### Selecting from crystals that contain boron by formation energy

We search 10 crystals that contain boron for a formation energy of -0.32 eV/atom, within 0.02 eV/atom, calculating one candidate at a time with PBE+D3(BJ) in VASP 6.6.1.

The following table gives the volume per atom of every candidate, as found in earlier calculations.

```
candidate	volume per atom (Å³)
In2B4P3N3 (Amm2)	15.13
GaB5P3N3 (Amm2)	13.00
GaB7P4N4 (Pmm2)	12.44
AlB5P6 (Amm2)	16.30
Al2B4SbN5 (Amm2)	13.20
In3B5N8 (P3m1)	11.37
RbBH8O7 (P-1)	9.89
InB7P2N6 (Cm)	10.93
Ga2B3SbN4 (R3m)	10.13
AlB7P8 (Pmm2)	16.00
```

Within crystals that contain boron, those with a larger volume per atom have in earlier results mostly shown a higher formation energy, so the volume per atom serves as a guide when choosing among the candidates.

The search starts with In2B4P3N3, for which the result is 0.15 eV/atom. The result is too high, so we pick GaB7P4N4, which has a smaller volume per atom of 12.44 Å³. Its calculation gives -0.32 eV/atom. We have therefore found the crystal in question and can stop here.